The aim here is to find the share of Ge replaced by C that gives Si5Ge6Sn (Cm) a lattice parameter a of 11.9353 Å, within 0.1000 Å. All runs use PET-OMat-S, in UPET. Values can be obtained at 0, 16.7, 50, 83.3 and 100 %, but not in between.

The first run, at 100 %, gives 10.5298 Å. The opening run used the extreme setting at one end. Its result was too low. So the search moves inward to 83.3 %. This gives 11.0588 Å. A linear estimate from the last two runs puts the target near 56 %. The closest available setting is 50 %, which gives 11.9799 Å. This is within the tolerance. The search ends here.

The following table gives every run in this section, in the order in which it was carried out.

```
share replaced (%)    a (Å)
100                 10.5298
83.3                11.0588
50                  11.9799
```